The aim is to find the pressure at which TaVSe5 (Pm) has a lattice parameter c of 7.452 Å, within 0.010 Å. Method: PBEsol in VASP 6.6.1. Runs are possible only at the following settings: 0, 1, 2 and 3 GPa.

The search starts at 0 GPa, with a result of 7.615 Å. The current value is too high. It is known that pressure usually shortens the lattice parameters. This points to 2 GPa, and the run there gives 7.458 Å. Close enough to the target. Search finished after two runs.